The question here is which biaxial strain in the (100) plane gives Na2PtH4 (I4/mmm) a minimum direct gap of 2.01 eV, within 0.01 eV, and we settled it with PBEsol calculations in VASP. Calculations are available only at -3, -1.5, 0, +1.5 and +3 %, so the answer is limited to these settings.

Starting at -3 %, we obtain 2.15 eV. With the first run at an extreme setting giving too high a value, there was only one way to go, and -1.5 % was run next, giving 2.11 eV.

The last step helped but did not go far enough, so 0 %, further along, came next and gave 2.07 eV. Since the value moved toward the target without reaching it, we went on to +3 %, which yields 2.01 eV. The target, 2.01 eV, is thus reached within the tolerance after four runs, and the search ends.

All of these runs are collected in the following table in the order in which they were carried out.

```
strain (%),minimum direct gap (eV)
-3,2.15
-1.5,2.11
0,2.07
3,2.01
```